## Required strain along [0001] under uniaxial stress for a given band gap of ScCuS2 (P3m1)

Goal: find the strain along [0001] under uniaxial stress that brings the band gap of ScCuS2 (P3m1) to 1.137 eV within 0.005 eV, using r2SCAN calculations in Quantum ESPRESSO. Before these calculations, all structures had been relaxed with PBEsol. Runs are available only at -2.4, -1.6, -0.8 and 0 %.

A first calculation at 0 % yields 1.126 eV. I began at one end of the available settings. The value was too low, so the only settings left to try were on one side, and I continued with -0.8 %. It gave 1.151 eV. Conclusion: no available setting gives 1.137 eV within tolerance. The results for -0.8 % and 0 %, which sit next to each other, fall on either side of it. 0 % comes closest with 1.126 eV. Interpolating linearly between the two, I expect the target at about -0.35 %.